**Finding the biaxial strain in the (001) plane that gives Na2Zn2SiSe (P4mm) a target in-plane stress**

For Na2Zn2SiSe (P4mm), the biaxial strain in the (001) plane is sought at which the in-plane stress comes to 1.29 GPa (within 0.30 GPa). Calculations with PBEsol in GPAW were used for this. The available settings are limited to -3, -1.5, +1.5 and +3 %.

At +3 %, a value of 2.34 GPa is obtained. The value so far is too high. Since more stretching needs more tensile stress, the next run uses −1.5 %, which gives −1.47 GPa. From a straight line through the two most recent results, the target should be met near +1.8 %. The run was made at +1.5 %, the nearest possible setting, giving 1.26 GPa. That lies within the tolerance, and no further runs were needed.

All runs described above are listed below in the order in which they were carried out.

```
strain (%)	in-plane stress (GPa)
3	2.34
-1.5	-1.47
1.5	1.26
```